You wanted to know what strain along [111] under uniaxial stress brings the mean nearest-neighbour distance of CdTe (zinc blende) to 2.8560 Å, give or take 0.0006 Å. I ran PBE calculations in the unnamed code to find out. I should mention that I'm limited to -1, -0.5, 0, +0.5 and +1 %, and runs at any other setting aren't possible.

To begin with I did a run at 0 % and got 2.8658 Å. So far the value had come out too high. As stretching a crystal usually moves its atoms apart, the sensible next step was -0.5 %, and that run gave 2.8608 Å. A linear estimate from the last two points puts the target at roughly -0.98 %, so the next run was at -1 %, the closest available setting, giving 2.8560 Å. That falls within the tolerance, so no further runs were needed.